Finding the biaxial strain in the (001) plane that gives Sr2ZrO4 (I4/mmm) a chosen volume per atom

At what biaxial strain in the (001) plane does the volume per atom of Sr2ZrO4 (I4/mmm) reach 14.89 Å³, within 0.05 Å³? Calculations with r2SCAN in VASP 6.6.1 answer this. The choice of settings is fixed. Calculations can be done at -4.5, -3, -1.5 and 0 %, and at no other values.

First try: 0 %. This gives 15.52 Å³. Our value is too high. Because stretching a crystal usually gives it more volume, the search moves toward -1.5 %. That run gives 15.20 Å³. The linear estimate from the last two runs is -3.0 %. Nearest to that is -3 %, which gives 14.89 Å³. That is close enough to 14.89 Å³. The search stops after three runs.